We sought which of 17 crystals of space group Pm has a maximum zone-centre phonon frequency without LO shift of 952.04 cm⁻¹, within 30.00 cm⁻¹, calculating the maximum zone-centre phonon frequency without LO shift one candidate at a time with PET-OMAD-S in UPET. From earlier calculations, the mean nearest-neighbour distance is available for all candidates. These values are listed below.

| candidate | mean nearest-neighbour distance (Å) |
|---|---|
| YScIn2N4 | 2.298 |
| Sc2ZnSnN4 | 2.049 |
| ZrSi5N8 | 1.753 |
| GaAl3As4 | 2.455 |
| In4As2PN | 2.383 |
| Hf2Ta3V3C8 | 2.121 |
| AlGa4In3N8 | 1.966 |
| TaNbAs2 | 2.509 |
| HfTi2TaSi4 | 2.496 |
| AlIn3Sb2As2 | 2.602 |
| Ti3Al4Pt | 2.675 |
| CrSnO5 | 1.786 |
| AlGa3As3P | 2.407 |
| Al2GaInSb4 | 2.675 |
| ZrNbPd2Si4 | 2.503 |
| Al3SbAs3P | 2.458 |
| Zn2Hg2Te3S | 2.569 |

Earlier results for crystals of space group Pm show that those with a larger mean nearest-neighbour distance mostly have a lower maximum zone-centre phonon frequency without LO shift. This guides the choice among the candidates.

The search starts with AlGa3As3P, which yields a maximum zone-centre phonon frequency without LO shift of 406.16 cm⁻¹. As the result is too low, ZrSi5N8 was taken next because of its smaller mean nearest-neighbour distance, 1.753 Å, and it gives 1080.96 cm⁻¹. On a linear estimate, the target should be met at a mean nearest-neighbour distance near 1.878 Å. AlGa4In3N8, with a mean nearest-neighbour distance of 1.966 Å, is the nearest of the remaining crystals and gives 754.12 cm⁻¹. A linear estimate from the last two results places the target near a mean nearest-neighbour distance of 1.837 Å. The closest remaining candidate is CrSnO5, with 1.786 Å. It gives 956.50 cm⁻¹. CrSnO5 reaches 956.50 cm⁻¹ and thus meets the target, after a total of four runs.